## The lattice parameter c of Ag3Bi2SbS6 (P-3m1) as the pressure is varied

Using RPBE+D3 in VASP, we searched for the pressure at which Ag3Bi2SbS6 (P-3m1) has a lattice parameter c of 18.90 Å, within 0.04 Å. Only 0, 1.5, 3 and 6 GPa are available as settings for the runs.

We started at 0 GPa. This gives 19.10 Å.

The current result is too high. Because pressure usually shortens the lattice parameters, the search moved to 1.5 GPa, which gave 18.87 Å.

The search ends at 1.5 GPa, which gives 18.87 Å. This took two runs.